The strain along [100] under uniaxial stress is sought at which SiO2 (rutile) has a volume per atom of 8.130 Å³, to within 0.006 Å³. The volume per atom is calculated with PBE using SIESTA. Runs can be performed at -1.6, -0.8, 0, +0.8 and +1.6 %, and at no other setting.

The first run, at −0.8 %, gives 8.073 Å³.
It is known that stretching a crystal usually gives it more volume. As the value was too low, the search moved to 0 %, and the result was 8.103 Å³.
A straight line through the last two runs reaches the target at about +0.72 %. The nearest available setting is +0.8 %, which gives 8.131 Å³.
This lies within the tolerance of the target value, and the search ends here.